### Finding the pressure that gives AlCu2Ag (R-3m) the wanted volume per atom

My target is a volume per atom of 13.391 Å³ for AlCu2Ag (R-3m), with a tolerance of 0.070 Å³. I vary the pressure and calculate each setting with optB88-vdW in SIESTA 5.4.2. For this question I am limited to the settings 0, 4, 8 and 16 GPa, and I cannot place runs between them.

My first calculation was at 4 GPa. The result is 13.734 Å³. The value so far was too high. Since pressure lowers the volume per atom, I moved to 8 GPa, on the side this points to, and obtained 13.369 Å³.

Since this is within the tolerance, no further runs were needed. To reach exactly 13.391 Å³, the interpolated setting would be about 7.76 GPa.